The question is which of 11 crystals of space group Pm-3m has a maximum zone-centre phonon frequency without LO shift of 645.3 cm⁻¹, within 20.0 cm⁻¹. The maximum zone-centre phonon frequency without LO shift is calculated for one candidate at a time with MACE-MPA-0 in MACE. The volume per atom of each candidate is known from earlier calculations and is listed below.

| candidate | volume per atom (Å³) |
|---|---|
| Fe4P | 13.65 |
| Fe3ReN | 10.60 |
| TiNb3N4 | 10.66 |
| Eu3CoO4 | 14.95 |
| Cu3HgC | 12.81 |
| Nb3MoN4 | 10.96 |
| ScGe4Sn3 | 23.67 |
| Ta3WC4 | 10.98 |
| Li8Se3O | 15.58 |
| TaV3C4 | 9.62 |
| BaCa3O | 30.05 |

Among crystals of space group Pm-3m, the volume per atom and the maximum zone-centre phonon frequency without LO shift have mostly moved in opposite directions in earlier results: where the volume per atom is larger, the maximum zone-centre phonon frequency without LO shift is usually lower. The search uses this as a guide. I start with Eu3CoO4, which gives 308.8 cm⁻¹. Too low, so I pick TaV3C4, whose volume per atom is smaller at 9.62 Å³. Its result is 636.5 cm⁻¹. So this is the crystal that fits the target of 645.3 cm⁻¹. The search ends after two runs.